Step by step: screening sheets that contain tellurium for their electron affinity

Here we search 11 sheets that contain tellurium for one with an electron affinity of 3.837 eV, with a tolerance of 0.020 eV. Each step is an LDA calculation in GPAW 26.7.0 with local orbitals for a single candidate. The structures used here were relaxed beforehand with rev-vdW-DF2, another method. Earlier calculations give the band gap for every candidate, as shown in the following table.

```
candidate                  form  band gap (eV)
Ge4TeSeS2          single layer          1.125
Sn2TeSe                2 layers          0.638
Ge2TeSe            single layer          0.621
Ge4TeSe3               2 layers          0.708
GaTe                   3 layers          0.505
Pb2TeSe            single layer          0.860
Sb2Te2Se               2 layers          0.217
WTeSe                  2 layers          0.828
GeSnTeSe               4 layers          0.577
MoTe2      parallel, Te over Te          1.039
WMoTe2Se2          single layer          1.259
```

Among sheets that contain tellurium, earlier results show that the electron affinity is mostly smaller when the band gap is larger. This guides our choice of candidate. To begin, we take Sb2Te2Se, which gives 4.688 eV. The result is above the target. Following the rule of thumb, we move to a larger band gap and choose MoTe2 (1.039 eV), which gives 4.034 eV. We are above the target, so we go to WMoTe2Se2, whose band gap of 1.259 eV is larger. This gives 3.820 eV. This is within the tolerance of the target, so this crystal is the one we were looking for.